This part of the data set asks which of 12 crystals of space group P3m1 has a minimum direct gap of 2.28 eV, within 0.10 eV. The minimum direct gap is calculated for one candidate at a time with PBEsol in SIESTA. The calculations use structures that had first been relaxed with r2SCAN.

Below, the candidates are listed with their mean atomic mass, which did not need to be calculated for the search.

<table>
<tr><th>candidate</th><th>mean atomic mass (u)</th></tr>
<tr><td>Mg4SiSnO8</td><td>26.6</td></tr>
<tr><td>Si3GeO8</td><td>23.7</td></tr>
<tr><td>Al5GaP6</td><td>32.5</td></tr>
<tr><td>Al5GaAs6</td><td>54.5</td></tr>
<tr><td>Al5GaSb6</td><td>77.9</td></tr>
<tr><td>ScAl3N4</td><td>22.7</td></tr>
<tr><td>Pb2SeS</td><td>131.4</td></tr>
<tr><td>Al5GaN6</td><td>24.1</td></tr>
<tr><td>Cd2SeS</td><td>84.0</td></tr>
<tr><td>LaYIn2O6</td><td>55.3</td></tr>
<tr><td>Si4SnC5</td><td>29.1</td></tr>
<tr><td>Al3In5N8</td><td>47.9</td></tr>
</table>

Within crystals of space group P3m1, previous results show an opposite trend between the two properties: as the mean atomic mass increases, the minimum direct gap mostly decreases. The next candidate is chosen with this in mind.

The first candidate is Si3GeO8, and its minimum direct gap comes out as 4.97 eV. The last result is too high, so a crystal with a higher mean atomic mass is next: Cd2SeS, whose mean atomic mass is 84.0 u. It gives 0.75 eV. Drawing a straight line through the last two points gives a mean atomic mass of roughly 62.1 u for the target, and the nearest remaining candidate, LaYIn2O6 (55.3 u), yields 1.55 eV. By a linear estimate from the last two results, the target corresponds to a mean atomic mass near 29.1 u. The closest remaining candidate is Si4SnC5 (29.1 u), which yields 2.26 eV. This crystal meets the target of 2.28 eV, which ends the search.